# How the biaxial strain in the (110) plane must be set to reach the wanted Fermi velocity in Ti (fcc)

Task: determine the biaxial strain in the (110) plane for which the Fermi velocity of Ti (fcc) equals 3.547 ×10⁵ m/s to within 0.007 ×10⁵ m/s, using optB88-vdW calculations in SIESTA. Restrict the search to -3, -1.5, 0, +1.5 and +3 %, since these are the only settings at which runs can be carried out.

The first run, at −3 %, gives 3.565 ×10⁵ m/s.
The first run, at the outermost setting, gave a value that is too high. With that, the search can only move in one direction. Next comes −1.5 %, with a result of 3.548 ×10⁵ m/s.
This falls within the tolerance, which ends the search.